Using PET-MAD-S 1.6 in UPET, we looked for the pressure at which the lattice parameter a of MgCd2SnO4 (P4mm) equals 3.8949 Å to within 0.0030 Å. Because runs can only be done at 0, 2.5, 5, 7.5 and 10 GPa, the question has to be settled at one of these settings.

Starting from 0 GPa, the result is 3.9376 Å. Our current value is too high. Physics points the way here: pressure usually shortens the lattice parameters. Following that, we moved to 2.5 GPa and obtained 3.9145 Å. The linear estimate from the last two runs is about 4.6 GPa. The closest setting we can use is 5 GPa, which yields 3.8943 Å. That meets the target: at 5 GPa the value is 3.8943 Å, after three runs in total.